The aim is to find, among 11 point defects in crystals that contain hafnium, a crystal whose change in volume per atom is -1.0 %, to within 0.1 %. Candidates are calculated one after the other using PBE+D3(BJ) in VASP.

Earlier calculations already give the distance to the site's neighbours for every candidate, as listed here.

| candidate | crystal structure | defect | mean distance to neighbours (Å) |
|---|---|---|---|
| ZrHf2Te2Se4 | C2/m | 12.5% Sb | 2.88 |
| HfPtTeSe3 | P3m1 | 16.7% P, −1% biaxial strain in the (0001) plane | 2.40 |
| ZrHfSeS3 | P3m1 | Cl-doped, cell of 24 atoms | 2.66 |
| HfSn4Se3S7 | Cm | P-doped, cell of 30 atoms | 2.61 |
| ZrHf2Te3Se3 | Cm | 11.1% As | 2.64 |
| ZrHfSe3S | P3m1 | As-doped, cell of 24 atoms | 2.66 |
| HfSn2SeS5 | P3m1 | Sb-doped, cell of 36 atoms | 2.97 |
| HfTaW2Se8 | P-6m2 | 12.5% P | 2.64 |
| Hf4TeSe6S | Pm | Cl-doped, cell of 24 atoms | 2.67 |
| ZrHf2Se3S3 | P3m1 | Cl-doped, cell of 36 atoms | 2.67 |
| HfPt2Te3Se3 | P3m1 | La-doped, cell of 36 atoms | 3.05 |

Earlier results for point defects in crystals that contain hafnium show that those with a larger distance to the site's neighbours mostly have a larger change in volume per atom, which helps guide the choice.

A first calculation for Sb-doped HfSn2SeS5 yields a change in volume per atom of 0.6 %.

To bring the value down, a crystal with a smaller distance to the site's neighbours is needed. Cl-doped ZrHf2Se3S3, with a distance to the site's neighbours of 2.67 Å, gives -0.1 %.

Too high. Moving to a smaller distance to the site's neighbours, the next choice is P-doped HfSn4Se3S7 (2.61 Å), which yields -1.6 %.

The value falls short, so the search turns to Cl-doped ZrHfSeS3, whose distance to the site's neighbours is larger at 2.66 Å. Its result is -1.0 %.

The result falls within the tolerance, so this crystal is the answer and no more candidates need checking.